Which share of Ge replaced by Sn gives Ge (diamond) a mean nearest-neighbour distance of 2.8307 Å, to within 0.0200 Å? PBEsol runs in SIESTA 5.4.2 settle this. Only the settings 0, 25, 50, 75 and 100 % are available for runs.

The first run, at 0 %, gives 2.4802 Å. Since the first run sat at one end of the range and came out too low, only the settings on the opposite side are left. 50 % is next and gives 2.6661 Å. A straight line through the last two runs reaches the target at about 94 %. The nearest available setting is 100 %, which gives 2.8444 Å. This lies within the tolerance of the target, so no further run is needed. Total: three runs.

Every run made so far is collected below, earliest first.

```json
[
  {"share replaced (%)": 0, "mean nearest-neighbour distance (Å)": 2.4802},
  {"share replaced (%)": 50, "mean nearest-neighbour distance (Å)": 2.6661},
  {"share replaced (%)": 100, "mean nearest-neighbour distance (Å)": 2.8444}
]
```